The biaxial strain in the (001) plane required for a target volume per atom in ZnHg2Te3 (C2)

The aim was to find the biaxial strain in the (001) plane for which the volume per atom of ZnHg2Te3 (C2) equals 31.2 Å³ within 0.1 Å³. All runs used PBE in Quantum ESPRESSO 7.5. Calculations are available only at the following settings: -1, 0, +1 and +2 %.

The first run, at +2 %, gives 32.5 Å³. Because stretching a crystal usually gives it more volume, a value that is too high indicates on which side the target lies. The next run was therefore made at +1 % and yielded 32.0 Å³. The straight line through the last two points meets the target at roughly -0.6 %. We therefore ran -1 %, the nearest available setting, and obtained 31.2 Å³. This lies within the tolerance of the target value, and the search therefore stops here.